# Finding the biaxial strain in the (001) plane that gives ZrTa3Si2 (Pmc2_1) a chosen volume per atom

This search looks for the biaxial strain in the (001) plane that gives ZrTa3Si2 (Pmc2_1) a volume per atom of 16.296 Å³. The tolerance is 0.040 Å³. Each run uses PBEsol in CP2K 2026.2. Only -1.5, 0, +1.5 and +3 % can be used. Other settings are not available for runs.

The search starts at +3 %. The result is 17.202 Å³. The value so far is too high. It is known that stretching a crystal usually gives it more volume. The next setting is therefore +1.5 %. It gives 16.903 Å³. The last two runs define a straight line. It meets the target near -1.5 %. The run is made at -1.5 %, the nearest setting, and gives 16.312 Å³. This is within the tolerance. The search ends.